We sought the biaxial strain in the (001) plane at which Sc3InN4 (C2/m) had a density of 5.435 g/cm³, within 0.005 g/cm³, and answered the question with SevenNet-0 in SevenNet 0.13.0. Calculations could be performed at -1.5, -1, -0.5 and 0 %, and at these settings alone.

The first run, at 0 %, gave 5.367 g/cm³.

The value obtained so far was too low. Since stretching a crystal usually lowers its density, the next run used -1 %, which gave 5.436 g/cm³. It fell within the tolerance, so the search stopped at this point.